**Screening crystals that contain calcium for a target density**

The aim is to find which of 11 crystals that contain calcium has a density of 2.0 g/cm³, within 0.1 g/cm³. The density is calculated for one candidate at a time with CHGNet 0.3.0 in the chgnet package. The mean atomic mass is already known for every candidate and is listed below.

<table>
<tr><th>candidate</th><th>structure</th><th>mean atomic mass (u)</th></tr>
<tr><td>CaFeClO2</td><td>C2/m</td><td>32.67</td></tr>
<tr><td>Ca2VGeO6</td><td>P4/mmm</td><td>29.97</td></tr>
<tr><td>CaH2</td><td>Pnma</td><td>14.03</td></tr>
<tr><td>Ca2VN3</td><td>C2/c</td><td>28.85</td></tr>
<tr><td>CaCuF4</td><td>I4/mcm</td><td>29.94</td></tr>
<tr><td>CaTl3</td><td>Cu3Au type</td><td>163.30</td></tr>
<tr><td>CaNi5</td><td>P6/mmm</td><td>55.59</td></tr>
<tr><td>CaTiO3</td><td>P4mm</td><td>27.19</td></tr>
<tr><td>SrCaNbFeO6</td><td>F-43m</td><td>37.24</td></tr>
<tr><td>Ca2ScVO6</td><td>P2_1/c</td><td>27.20</td></tr>
<tr><td>CaTiSeO2</td><td>Amm2</td><td>39.78</td></tr>
</table>

The choice is guided by earlier results for crystals that contain calcium: a higher density is mostly found where the mean atomic mass is higher.

Ca2VN3 is calculated first and gives 3.4 g/cm³.

Since the value is above the target, a crystal with a lower mean atomic mass is chosen next. This is CaH2 (14.03 u), which gives 2.0 g/cm³.

This crystal is the one that was looked for, and the search ends here.